# Finding the pressure that gives ThAu2 (P6/mmm) a chosen volume per atom

We want the volume per atom of ThAu2 (P6/mmm) to come to 21.980 Å³, within 0.050 Å³, and ask which pressure achieves this. The answer comes from SevenNet-0 calculations in SevenNet. We can carry out runs at 0, 1.5, 3, 4.5 and 6 GPa and at no other settings.

The first run, at 0 GPa, gives 22.787 Å³.

So far the value is too high. Physics gives a clear hint here: pressure lowers the volume per atom. Following that hint, we move to 3 GPa and obtain 22.249 Å³.

A linear estimate from the last two runs puts the target near 4.5 GPa. The nearest setting we can use is 4.5 GPa, and it gives 22.011 Å³.

That is close enough to the target of 21.980 Å³, so we stop.